### Finding the share of In replaced by Ga that gives In2O3 (R-3c) a chosen density

The aim is to find the share of In replaced by Ga at which In2O3 (R-3c) has a density of 6.720 g/cm³, within 0.040 g/cm³. Method: PBEsol in Quantum ESPRESSO. Runs are possible only at the following settings: 0, 25, 50, 75 and 100 %.

The search starts at 0 %, with a result of 7.220 g/cm³.
Starting at the extreme setting left a value that is too high. Every remaining setting lies on one side. The next run uses 25 % and gives 7.108 g/cm³.
Still short of the target after a step in the right direction. At 75 % the result is 6.713 g/cm³.
The result lies within the tolerance, so no further run is needed.